Finding the strain along [001] under uniaxial stress that gives Na3MnPCO7 (P2_1/m) a chosen uniaxial stress

The aim here is to find the strain along [001] under uniaxial stress at which the uniaxial stress of Na3MnPCO7 (P2_1/m) comes to 1.088 GPa, within 0.200 GPa. Each step is a PBEsol calculation run in VASP 6.6.1. Since calculations could be done at -2, -1, +1 and +2 % only, the question must be answered among these values.

At −1 %, the starting point, the result is −1.032 GPa. The value so far is too low. Since more stretching needs more tensile stress, the next setting to try is +1 %, which gives 1.000 GPa. We stop here, since 1.000 GPa at +1 % lies within the tolerance. This took two runs.